**MgO (rock salt): finding the biaxial strain in the (111) plane that gives the wanted birefringence**

The task: find the biaxial strain in the (111) plane at which MgO (rock salt) has a birefringence of -0.014, within 0.001. We use PBE in Quantum ESPRESSO 7.5 for each run. Pick from -2.4, -1.2, 0, +1.2 and +2.4 %. Those are the only settings we can run.

First run: at +1.2 %, we get -0.008.

The result is too high. To see which way to go, we need a second run. At +2.4 % we get -0.014.

This is close enough to the target of -0.014, and we stop after two runs.